For Ag3As (Pmm2), we want the biaxial strain in the (001) plane at which its strain normal to the plane equals -2.51 % within 0.30 %. Runs with rev-vdW-DF2 in CP2K settle this. The settings available for the runs were -2, -1, +1 and +2 %, and no others.

The search begins at -2 %, with a result of 2.98 %. The value so far is too high. Since a crystal that is stretched in a plane usually gets thinner across it, the next setting should lie on the side that corrects this, so we try -1 %, which gives 1.51 %. The straight line through the last two points meets the target at roughly +1.7 %. At +2 %, the closest available setting, the result is -2.52 %. Since the result now agrees with the target within the tolerance, no further runs are needed.